At which strain along [010] under uniaxial stress does the transverse strain of SrCuO2 (Cmcm) come to 0.447 %, within 0.080 %? Calculations with r2SCAN+rVV10 in the unnamed code answer this. Keep in mind that calculations are possible at -2, -1, +1 and +2 % only.

The first run, at +1 %, gives -0.374 %. So far the result is too low, and it is known that a crystal that is stretched in one direction usually shrinks across it. The search therefore continues with -1 % and obtains 0.399 %. That is close enough to 0.447 % to lie within the tolerance, so the search stops after two runs.